## Setting the mean nearest-neighbour distance of K4BrCl3 (Pmmm) through control of biaxial strain in the (010) plane

At which biaxial strain in the (010) plane the mean nearest-neighbour distance of K4BrCl3 (Pmmm) reaches 3.0774 Å, within 0.0050 Å, is determined below by a series of LDA calculations in GPAW 26.7.0. The available runs are restricted to the settings -2.4, -1.2, 0, +1.2 and +2.4 %.

The first run, at 0 %, gives 3.1421 Å. As the current value is too high and stretching a crystal usually moves its atoms apart, the search moves to −2.4 %. The result there is 3.0794 Å. This lies within the tolerance, and the search is complete after two runs.